This brief seeks the pressure that brings the bulk modulus of ZrH2 (I4/mmm) to 195.50 GPa within 3.00 GPa, using PBEsol in VASP. No settings other than 0, 5, 10 and 15 GPa are available for calculation.

At 0 GPa, the first result is 141.43 GPa.

The first run used a setting at one end of the available range, and its value was too low. Only settings on one side therefore remain, and the next is 10 GPa, which gives 177.94 GPa.

Drawing a straight line through the last two results gives about 14.8 GPa, so the next run is at 15 GPa, the nearest setting. It gives 195.06 GPa.

That meets the target of 195.50 GPa within the tolerance, and the search stops after three runs.